Here we go through 12 films with (110) faces that contain silicon, calculating the work function of one at a time with PBEsol in the unnamed plane-wave code, until one reaches 5.05 eV within 0.03 eV. The table below lists the mean nearest-neighbour distance of each candidate, taken from earlier calculations.

```
candidate	crystal structure	film	mean nearest-neighbour distance (Å)
Ti7Ru14Si5Ge2(110)	–	15 Å, Ge at the surface	2.5357
CoSi2(110)	fluorite	5.6 Å	2.2761
TiTaSi4(110)	F222	4.1 Å	2.5021
WSi2(110)	I4/mmm	20.4 Å	2.5565
CoNiSi4(110)	C2/m	10.8 Å	2.2745
TiVSi2Ge2(110)	F222	4.1 Å	2.4121
IrRuSi2(110)	P4/mmm	6.3 Å	2.4838
TiTaAlSi3(110)	–	8 Å, Al at the surface	2.5267
MnFePdSi(110)	F-43m	4.1 Å	2.3998
TiWSi2Ge2(110)	F222	8.2 Å	2.5247
Al6Rh5Ru5Si4(110)	–	10 Å, Si at the surface	2.5079
NiSi2(110)	fluorite	7.6 Å	2.3093
```

The choice is guided by a trend seen in earlier results for films with (110) faces that contain silicon: a larger mean nearest-neighbour distance mostly means a smaller work function.

For Al6Rh5Ru5Si4(110), the first candidate, the work function is 5.01 eV.

This is too low, so we go to a crystal with a smaller mean nearest-neighbour distance: TiTaSi4(110), whose mean nearest-neighbour distance is 2.5021 Å. It gives 4.18 eV.

This goes against the rule of thumb, since TiTaSi4(110) moved away from the target. The mean nearest-neighbour distance is clearly not the only factor, and the search goes on. Since the value is too low, we move to CoNiSi4(110), which has a smaller mean nearest-neighbour distance (2.2745 Å). The result is 5.07 eV.

So this is the crystal that matches the target of 5.05 eV, and the search ends.